Among 11 crystals with the Heusler structure, we look for one with a maximum zone-centre phonon frequency without LO shift of 173.61 cm⁻¹ within 5.00 cm⁻¹, calculating candidates one at a time with PBEsol in Quantum ESPRESSO.

The mean nearest-neighbour distance of each candidate, known from earlier calculations, is listed below.

| candidate | mean nearest-neighbour distance (Å) |
|---|---|
| LiNi2Ge | 2.424 |
| Ca2AuP | 3.048 |
| YInPd2 | 2.896 |
| ScGaCu2 | 2.636 |
| VGaFe2 | 2.443 |
| TaGaCu2 | 2.605 |
| Al2CuAg | 2.664 |
| MgNi2Sb | 2.641 |
| HfInCu2 | 2.730 |
| V2RuW | 2.604 |
| Co2NiGe | 2.421 |

Among crystals with the Heusler structure, a larger mean nearest-neighbour distance has mostly gone with a lower maximum zone-centre phonon frequency without LO shift in earlier results. The choice is guided by this. The first candidate, TaGaCu2, gives 191.53 cm⁻¹. Too high. The next candidate has a larger mean nearest-neighbour distance: MgNi2Sb, at 2.641 Å, gives 282.11 cm⁻¹. MgNi2Sb moved away from the target despite the rule of thumb, showing that the mean nearest-neighbour distance does not decide alone. The search continues. Being too high, the result calls for a larger mean nearest-neighbour distance. YInPd2, with 2.896 Å, gives 175.22 cm⁻¹. This crystal matches the target of 173.61 cm⁻¹ within tolerance and is the one sought, found after three runs.